This problem asks for the biaxial strain in the (111) plane that brings the density of LuAu (CsCl type) to 14.38 g/cm³, within 0.02 g/cm³. Each run is a PET-OMat-S calculation in UPET. Only the settings -3, -2, -1 and 0 % are available for the runs.

At 0 %, the first calculation yields 14.09 g/cm³.

With the value too low, the choice of the next setting follows from physics: stretching a crystal usually lowers its density. The run at -1 % gives 14.24 g/cm³.

A straight line through the last two runs reaches the target at about -1.9 %. The nearest available setting is -2 %, which gives 14.37 g/cm³.

This lies within the tolerance of the target value, and no further runs are needed.